## Search for the biaxial strain in the (001) plane that gives MgF2 (rutile) a target in-plane stress

For MgF2 (rutile), the biaxial strain in the (001) plane is varied until the in-plane stress equals -1.896 GPa within 0.300 GPa. All runs use SevenNet-0 in SevenNet 0.13.0. The available settings are limited to -2, -1, +1 and +2 %.

A first run at +1 % gives 1.578 GPa.

So far the result is too high. It is known that more stretching needs more tensile stress. The next setting was therefore -2 %, which gave -3.586 GPa.

A linear estimate from the last two runs puts the target near -1.0 %. The closest setting available is -1 %, which gives -1.712 GPa.

This is within the tolerance of the target, and the search ends.